# Finding the biaxial strain in the (0001) plane at which Eu2Al3Ga (R-3m) reaches a target mean nearest-neighbour distance

We sought the biaxial strain in the (0001) plane at which the mean nearest-neighbour distance of Eu2Al3Ga (R-3m) reaches 2.95 Å, within 0.01 Å, using MACE-MPA-0 calculations in MACE 0.3.16. Runs can be carried out only at -2.25, -1.5, -0.75 and 0 %, with no intermediate settings.

A first calculation at 0 % gives a value of 3.00 Å.

It is known that stretching a crystal usually moves its atoms apart. As the value reached so far is too high, the search moves to the side this points to, where -0.75 % gives 2.99 Å.

The last step went in the right direction but not far enough, so we continued further to -1.5 %, which gives 2.97 Å.

The linear estimate based on the last two runs is about -2.25 %, and the closest setting that can be used, -2.25 %, gives 2.95 Å.

Since this is within the tolerance, the search is complete after four runs.

The following table gathers the complete set of runs from the preceding discussion, ordered as they were made.

```
strain (%),mean nearest-neighbour distance (Å)
0,3.00
-0.75,2.99
-1.5,2.97
-2.25,2.95
```